Among 16 crystals of four elements, we seek a crystal whose band gap equals 1.40 eV to within 0.20 eV. Candidates are calculated one after the other with r2SCAN, using GPAW. Structural relaxation preceded the calculations and was carried out with PBE.

The following table lists the candidates together with the mean atomic mass of each, already known.

\begin{tabular}{lrr}
\hline
candidate & structure & mean atomic mass (u) \\
\hline
AlIn2As2P & I-4m2 & 73 \\
Al7InAs3P5 & Cm & 43 \\
In3CuAg2Au9 & P3m1 & 160 \\
Sr2NbInO6 & Fm-3m & 48 \\
Al2Ga2InAs5 & Cm & 68 \\
BaNaLi4Si2 & Pmm2 & 31 \\
Al2Cu2Se3S & C2 & 56 \\
ZrHfSi2O8 & I-4m2 & 38 \\
ZrSnPb2O6 & P4/mmm & 72 \\
AuSn2SbSe5 & P3m1 & 106 \\
TiGeAs2O & P2\_1 & 57 \\
GaInTeS & Pm & 86 \\
La2SbClF2 & P4mm & 79 \\
MgCd2Te2Se & P3m1 & 97 \\
CoIrSiGe & P2\_1 & 88 \\
Cs6CdNiO2 & P-6m2 & 100 \\
\hline
\end{tabular}

For crystals of four elements, previous calculations indicate that the band gap is mostly smaller where the mean atomic mass is higher. The candidates are selected on this basis.

The search begins with Cs6CdNiO2. Its band gap is 0.00 eV.

Being below the target, the result points to a crystal with a lower mean atomic mass. For ZrSnPb2O6, with 72 u, the calculation gives 2.73 eV.

A linear estimate from the last two results puts the target near a mean atomic mass of 86 u. The closest remaining candidate is GaInTeS, with 86 u, which yields 1.31 eV.

This is the crystal that was looked for, and the search stops here.